The question is which pressure gives Al8Sn3C3 (C2/m) a lattice parameter a of 21.254 Å, within 0.020 Å. It was answered by calculations with PET-OMAD-S in UPET 0.3.1. Bear in mind that we can only look at 0, 2.5, 5 and 7.5 GPa, since those are the settings for which runs can be done here.

The search begins at 0 GPa, which gives 21.486 Å. The value so far is too high. Since pressure usually shortens the lattice parameters, the next setting to try is 2.5 GPa, which gives 21.448 Å. That moved toward the target without reaching it. Going further, to 5 GPa, gives 21.265 Å. That is close enough to the target of 21.254 Å, and the search ends.